The task was to set the share of O replaced by N so that SiO2 (Ima2) had a gap between filled and empty levels of 0.59 eV, within 0.05 eV. Calculations with PBEsol in VASP answered it. Runs were possible only at 0, 4.17, 6.25 and 12.5 %.

We started at 6.25 %. The result was 0.70 eV. The value lay above the target. One run could not tell us which way to move. At 4.17 %, we got 0.72 eV. We had gone the wrong way. We turned back and ran at 12.5 %. It gave 0.58 eV. The run at 12.5 % gave 0.58 eV and met the target. We stopped after three runs.

The table below lists all runs in the order they were made.

| share replaced (%) | gap between filled and empty levels (eV) |
|---|---|
| 6.25 | 0.70 |
| 4.17 | 0.72 |
| 12.5 | 0.58 |